We look for the pressure at which HfTi4N5 (Immm) has a lattice parameter a of 2.9976 Å, within 0.0030 Å. The runs use SevenNet-l3i5 in SevenNet 0.13.0. Only the following settings are available for calculation: 0, 4, 8, 12 and 16 GPa.

First run: 0 GPa, result 3.0525 Å.
The last result is too high, and pressure usually shortens the lattice parameters. Accordingly, 8 GPa is tried next. It yields 3.0240 Å.
A line through the last two points meets the target at about 15.4 GPa. The run at 16 GPa, the nearest setting, yields 2.9992 Å.
This meets the target 2.9976 Å within the tolerance. The search ends, having taken three runs.